The target is a defect formation energy of 5.96 eV, within 0.20 eV, and the candidates are 10 point defects in crystals that contain fluorine. Calculations with PBE in SIESTA are run for one of them at a time.

The table below gives the outward shift of the neighbours of the candidates, as found in earlier calculations.

```
candidate  crystal structure                                                                 defect  mean outward shift of neighbours (Å)
PbIF                       –                                     I vacancy, sheet, cell of 23 atoms                                 0.003
Cs3RbF4                Pm-3m                    F vacancy (next to 4 Cs and 2 Rb), cell of 31 atoms                                 0.087
LiHF2                   R-3m    H vacancy, −2% biaxial strain in the (0001) plane, cell of 31 atoms                                −0.118
MgF2                P4_2/mnm  Mg vacancy, +1.5% biaxial strain in the (001) plane, cell of 23 atoms                                 0.148
CdF2                       –                                     F vacancy, sheet, cell of 35 atoms                                 0.135
CaPbF4                  R-3m   Pb vacancy, −1% biaxial strain in the (0001) plane, cell of 23 atoms                                 0.188
Mg3ZnF8                 Pmmm                      Zn-on-Mg antisite (site 2 of 3), cell of 36 atoms                                 0.027
LiNbF6                   R-3                                           Li vacancy, cell of 31 atoms                                 0.039
LiPtF6                   R-3                                    Pt-on-Li antisite, cell of 32 atoms                                −0.005
RbF                 P6_3/mmc                                            F vacancy, cell of 31 atoms                                 0.078
```

Among point defects in crystals that contain fluorine, a larger outward shift of the neighbours has mostly gone with a higher defect formation energy in earlier results. We use this to decide which candidate to try.

First we calculate the F vacancy in CdF2 and obtain 4.71 eV.

Since the value is too low, we pick a candidate with a larger outward shift of the neighbours. That is the Pb vacancy in CaPbF4, at 0.188 Å, which yields 5.91 eV.

This crystal satisfies the requirement, and we can stop after two runs.